**Pressure required for a target volume per atom in Mo2SiGe3 (Pm)**

For Mo2SiGe3 (Pm), runs with PW91 in SIESTA 5.4.2 were used to locate the pressure that gives a volume per atom of 14.7 Å³ ± 0.1 Å³. The search is restricted to the computed settings, namely 0, 5, 10 and 15 GPa.

The first run, at 0 GPa, gives 15.9 Å³. As pressure lowers the volume per atom, and the value obtained so far was too high, the search continued with 10 GPa. The result was 15.0 Å³. From the last two points, a linear estimate puts the target at roughly 13.3 GPa. The nearest setting is 15 GPa, where the result is 14.6 Å³. With this result the target of 14.7 Å³ is met within the tolerance, and the search ends.

The following table gives all runs described above, in the order in which they were made.

```
pressure (GPa)  volume per atom (Å³)
0                               15.9
10                              15.0
15                              14.6
```